The aim is to determine the uniaxial strain along z for which YN (rock salt) attains a pressure of 0.9 GPa, within a tolerance of 0.4 GPa. The calculations are carried out in the unnamed code with PBEsol. Calculations are available only at the following settings: -3, -2, -1.5, -1, -0.5, +0.5, +1, +1.5, +2, +2.5 and +3 %.

A first calculation at -2 % returns 3.8 GPa. So far the result is too high. It is known that stretching a crystal lowers the pressure in it. The search therefore moves to -1.5 %, which yields 2.8 GPa. A linear estimate based on the last two results places the target near -0.55 %. The closest setting that can be used is -0.5 %, and it yields 0.9 GPa. The result is within the tolerance, so no further run is needed. In total, three runs were made.

For reference, all runs are summarised below in chronological order.

| strain (%) | pressure (GPa) |
|---|---|
| -2 | 3.8 |
| -1.5 | 2.8 |
| -0.5 | 0.9 |